The question is which of 8 crystals of space group P4_2/mnm that contain oxygen has a lattice parameter a within 0.02 Å of 4.76 Å. Calculations with r2SCAN in GPAW are made for one candidate after another.

The table below gives the known mean atomic mass for every candidate.

```
candidate,mean atomic mass (u)
VO2,27.6
Ta2CuO6,57.9
BiO2,80.3
SnO2,50.2
Nb2MoO6,42.0
GeO2,34.9
HfO2,70.2
SiO2,20.0
```

Among crystals of space group P4_2/mnm that contain oxygen, a higher mean atomic mass mostly goes with a larger lattice parameter a, as earlier results show. The search uses this to choose the next candidate. The search starts with GeO2, which gives 4.42 Å. Being below the target, this calls for a candidate with a higher mean atomic mass. Ta2CuO6, at 57.9 u, gives 4.77 Å. This value is within the tolerance. The search thus ends after two runs with this crystal.